We seek a crystal with a mean nearest-neighbour distance of 2.516 Å, within 0.040 Å, among 10 crystals that contain iodine. Each candidate is calculated in turn with PBE+D3, using CP2K.

The following table gives the known mean atomic mass of each candidate.

| candidate | structure | mean atomic mass (u) |
|---|---|---|
| NaLaPI | P4/mmm | 79.94 |
| CuAg3I4 | P-43m | 111.84 |
| LiI | rock salt | 66.92 |
| Zn2As3I | C2/c | 80.40 |
| Cs2IBr | P4/mmm | 118.16 |
| AlCuAsI | R3m | 73.09 |
| CsPbI3 | cubic perovskite | 144.16 |
| KIO3 | P1 | 42.80 |
| Ag2IBr | P4/nmm | 105.64 |
| CsPbI2Br | P4/mmm | 134.76 |

The choice among candidates rests on a trend seen earlier for crystals that contain iodine. There, a larger mean nearest-neighbour distance mostly accompanies a higher mean atomic mass.

CuAg3I4 is calculated first. The result is 2.706 Å. Too high a value calls for a lower mean atomic mass. The candidate Ag2IBr, with 105.64 u, is calculated next and gives 2.859 Å. Contrary to the expected trend, Ag2IBr takes the value further from the target. This shows that the mean atomic mass is not the only factor. The search continues. Since the result is too high, a candidate with a lower mean atomic mass is chosen. Zn2As3I has a mean atomic mass of 80.40 u and gives 2.524 Å. This crystal meets the target of 2.516 Å within the tolerance. Three runs were needed in total.